# Which biaxial strain in the (001) plane gives K2Se (antifluorite) the in-plane stress we want

At what biaxial strain in the (001) plane does K2Se (antifluorite) reach an in-plane stress of 0.61 GPa, to within 0.06 GPa? I run PBE calculations in SIESTA to answer that. The available runs cover -1.6, -0.8, +0.8 and +1.6 %, with nothing in between.

Starting at +0.8 %, I get a value of 0.31 GPa. The value so far is too low. Since more stretching needs more tensile stress, I move to +1.6 %, which gives 0.61 GPa. This meets the target 0.61 GPa within the tolerance, so no further runs are needed.